Which of 8 crystals of space group P4mm has a Debye temperature of 579.93 K, within 8.00 K? We calculate the Debye temperature for one candidate at a time, with MACE-MPA-0 in MACE.

We already know the mean atomic mass for each candidate:

| candidate | mean atomic mass (u) |
|---|---|
| MnCdCoSi | 63.59 |
| AlNiRuMo | 70.67 |
| MnNi9PdPt | 73.72 |
| Al2CoRu | 53.49 |
| CrFeNi2 | 56.31 |
| TiSnPb2O6 | 67.70 |
| TiCuRuW | 99.08 |
| Cu2AgPt | 107.51 |

Earlier results for crystals of space group P4mm show that those with a higher mean atomic mass mostly have a lower Debye temperature. We use this to guide the choice.

First we calculate Cu2AgPt. We get 260.61 K. Too low. Al2CoRu has a lower mean atomic mass, 53.49 u. Its result is 574.51 K. This is the crystal we are looking for, so the search ends.